Among 14 films that contain hafnium, we look for one with a density of states near the Fermi level of 1.202 states/eV per atom within 0.040 states/eV per atom, calculating the density of states near the Fermi level with PBEsol in the unnamed code for one candidate at a time.

Earlier calculations give the mean nearest-neighbour distance of each candidate, as the following table lists.

\begin{tabular}{lrrr}
\hline
candidate & crystal structure & film & mean nearest-neighbour distance (Å) \\
\hline
HfTa2C3(001) & I4/mmm & 20.2 Å & 2.1951 \\
ZrHf5(11-20) & P-6m2 & 4.7 Å & 2.9487 \\
Hf2Ge2BiSb(100) & – & 8 Å, Bi at the surface & 2.7663 \\
HfTi3B2C2(100) & – & 9 Å, Hf at the surface & 2.0159 \\
Hf2Au(110) & I4/mmm & 6.8 Å & 2.8547 \\
HfTiSi3Ge(100) & C2 & 6.4 Å & 2.5771 \\
HfTi2C3(001) & – & 13 Å, Hf at the surface & 2.1343 \\
HfN(001) & rock salt & 6.8 Å & 2.1872 \\
ZrHfCu(100) & I4mm & 6.3 Å & 2.7336 \\
HfTiCN(11-20) & R-3m & 7.8 Å & 2.0924 \\
HfTiN(100) & Cmmm & 13.9 Å & 2.1088 \\
HfNi2Si2(100) & I4/mmm & 7.4 Å & 2.3344 \\
ZrHfTa2NbC5(010) & Imm2 & 6.8 Å & 2.1873 \\
HfNi3(0001) & R-3m & 12.7 Å & 2.5190 \\
\hline
\end{tabular}

Among films that contain hafnium, a larger mean nearest-neighbour distance mostly goes with a higher density of states near the Fermi level, according to earlier results. The search uses this to pick the next candidate.

We calculate HfNi2Si2(100) first and obtain 0.824 states/eV per atom.

The result is too low. A larger mean nearest-neighbour distance points to HfNi3(0001), with 2.5190 Å, and the calculation gives 0.380 states/eV per atom.

For HfNi3(0001), the result departs from the target despite the rule of thumb. The mean nearest-neighbour distance alone does not determine the outcome. We continue with ZrHf5(11-20), whose mean nearest-neighbour distance is larger at 2.9487 Å, because the last result is too low. This yields 1.187 states/eV per atom.

The result matches the target within the tolerance, which identifies this crystal as the one sought.